I want to find which of 14 crystals of space group R3m has a minimum direct gap of 3.578 eV, within 0.100 eV. I calculate the minimum direct gap one candidate at a time with PBEsol in the unnamed plane-wave code. I list the formation energy of each candidate here, as known from earlier calculations.

```
candidate    formation energy (eV/atom)
Al3B2AsP4                        -0.173
Y2AlGaN4                         -1.107
MgZnSe2                          -0.922
Al3Ga4Sb7                        -0.114
ZnCd4Te3Se2                      -0.448
Zn3Hg2S5                         -0.542
TiSnPb2O6                        -1.911
Al2Ga2Sb3As                      -0.164
CaInAsSe                         -0.855
Al4GaSb5                         -0.119
Si3Ge11                           0.010
Y2ScInN4                         -1.361
Sr2ClF3                          -3.565
Zn5Te4Se                         -0.438
```

Earlier results for crystals of space group R3m show that those with a higher formation energy mostly have a smaller minimum direct gap. I use this to guide the choice.

My first calculation is for Al4GaSb5. The result is 0.629 eV. Too low, so I move to a lower formation energy and pick TiSnPb2O6 (-1.911 eV/atom). The result is 2.668 eV. The value falls short, so the next candidate is Sr2ClF3, with the lower formation energy of -3.565 eV/atom. I get 5.895 eV. The search did not reach 3.578 eV. Based on what I have computed and on the rule behind the search, the formation energy should be somewhere between -3.565 eV/atom and -1.911 eV/atom. None of the untested candidates lies in that range. My closest result is 2.668 eV, which I obtained for TiSnPb2O6.